To identify which of 14 crystals of space group P3m1 that contain sulfur has a density of 6.0 g/cm³ within 0.1 g/cm³, we calculate the candidates one at a time with SevenNet-0+D3(BJ) in SevenNet.

The table below lists the mean atomic mass of each candidate, which is known beforehand.

```
candidate  mean atomic mass (u)
Ga8Se7S                   71.42
Al4TeSe2S                 53.19
Ga4TeSe2S                 74.56
NaYSO                     39.99
Ga7InS8                   53.71
In4TeSe2S                 97.11
GaIn3Se3S                 85.39
HfSn3SeS7                 69.83
Al4Te2SeS                 59.27
TiSnS4                    49.14
Sn3Se5S                   87.01
In4Te2SeS                103.19
ScCuS2                    43.16
WSeS                      98.29
```

We rely on earlier results for crystals of space group P3m1 that contain sulfur, in which a higher mean atomic mass mostly accompanies a higher density, to select among the candidates.

Starting with ScCuS2, we find a density of 4.1 g/cm³. The value falls short of the target, and we choose Ga8Se7S, whose mean atomic mass is higher at 71.42 u. It gives 4.9 g/cm³. To bring the value up, we select Sn3Se5S, whose mean atomic mass of 87.01 u is higher, and obtain 5.9 g/cm³. This crystal therefore matches the target of 6.0 g/cm³, and the search stops after three runs.